**Selecting one of the crystals that contain gallium by its formation energy**

Calculations with PBEsol in the unnamed plane-wave code are run on 13 crystals that contain gallium, one after the other, until one has a formation energy of -0.1156 eV/atom within 0.0200 eV/atom.

Earlier calculations provide the volume per atom for all candidates. They are listed here.

| candidate | volume per atom (Å³) |
|---|---|
| CsYGa4H4 (P2/m) | 15.7 |
| AlGa5In2As8 (I-4m2) | 24.0 |
| Ti6AlGaC2 (P4/mmm) | 14.1 |
| GaInTeSe (Ima2) | 26.6 |
| GaAgSnS4 (I-4) | 23.3 |
| Al2GaIn2As5 (R3m) | 24.9 |
| Ga2In2As3P (R3m) | 24.7 |
| Ga5InN6 (Cm) | 12.0 |
| Al4Ga4As5N3 (Pm) | 17.5 |
| Zn2GaCuS4 (I-42m) | 18.7 |
| Ga3AlAs4 (P-4m2) | 22.7 |
| Al3GaTe4 (I-42m) | 25.7 |
| NbGaO4 (Cmmm) | 10.9 |

Earlier results for crystals that contain gallium show that those with a larger volume per atom mostly have a higher formation energy. This guides the choice. First candidate: Ga2In2As3P. Result: -0.2398 eV/atom. The result falls short of the target. We move to Al3GaTe4, with a larger volume per atom of 25.7 Å³, and get -0.1115 eV/atom. This crystal is the one that was looked for.